Finding the strain along [0001] under uniaxial stress that gives Si3N4 (P6_3/m) a chosen band gap

Target: a band gap of 6.21 eV for Si3N4 (P6_3/m), within 0.02 eV. The setting to vary is the strain along [0001] under uniaxial stress. All runs use PBE0@PBE in GPAW 26.7.0. The structures used here come from an earlier relaxation with PBE. Only -0.5, 0, +0.5 and +1 % can be used. Other settings are not available for runs.

The opening run uses 0 %. It yields 6.42 eV. That is too high. The direction is not yet known. A second run goes at +1 %. It gives 6.20 eV. The result meets the target of 6.21 eV within the tolerance. The search stops after two runs.